Which of the crystals that contain silicon has the phonon-limited resistivity at 300 K we want

Which of these 9 crystals that contain silicon has a phonon-limited resistivity at 300 K of 15 μΩ cm, within 1 μΩ cm? We'll check them one by one, using PBEsol in the unnamed plane-wave code.

Earlier calculations gave the Drude plasma energy for every candidate. The table lists them.

<table>
<tr><th>candidate</th><th>Drude plasma energy (eV)</th></tr>
<tr><td>TiMoSi2Ge2 (F222)</td><td>3.519</td></tr>
<tr><td>Ta2Si3Ge (Amm2)</td><td>5.608</td></tr>
<tr><td>TaSiP (P4/nmm)</td><td>2.672</td></tr>
<tr><td>YRu2Si2 (I4/mmm)</td><td>4.706</td></tr>
<tr><td>TaWSi2Ge2 (Cmmm)</td><td>4.380</td></tr>
<tr><td>TiTaSi3Ge (C2)</td><td>4.247</td></tr>
<tr><td>VWSi2Ge2 (Amm2)</td><td>3.731</td></tr>
<tr><td>V3MoSi2 (Fmm2)</td><td>3.612</td></tr>
<tr><td>TiNbSiGe (Cmm2)</td><td>4.693</td></tr>
</table>

For crystals that contain silicon, a higher Drude plasma energy mostly goes with a lower phonon-limited resistivity at 300 K. That is what earlier results show. So it guides our choice.

First candidate: TaWSi2Ge2. Result: 13 μΩ cm. That's below the target. We go for a lower Drude plasma energy: TiTaSi3Ge, with 4.247 eV. Result: 13 μΩ cm. Below target. Next is V3MoSi2, whose Drude plasma energy is lower, at 3.612 eV. We get 62 μΩ cm. The value is too high, so we move to a higher Drude plasma energy. We take VWSi2Ge2 (3.731 eV) and get 16 μΩ cm. That matches 15 μΩ cm. This is the one. It took four runs.